Here the pressure serves as the setting to be tuned. The goal is a density of 6.475 g/cm³ for ScTaGe2O6 (Fm-3m), within 0.030 g/cm³, as calculated with PBE in CP2K. The calculations are available only at the following settings: 0, 4, 8, 12 and 16 GPa.

The first run, at 0 GPa, gives 5.978 g/cm³.

The last result was too low. The correction follows from the fact that pressure raises the density. The next run was made at 8 GPa. This gave 6.251 g/cm³.

A linear estimate puts the target at roughly 14.6 GPa. The nearest setting, 16 GPa, gives 6.490 g/cm³.

The target was 6.475 g/cm³, and this result lies within the tolerance. The search therefore ends.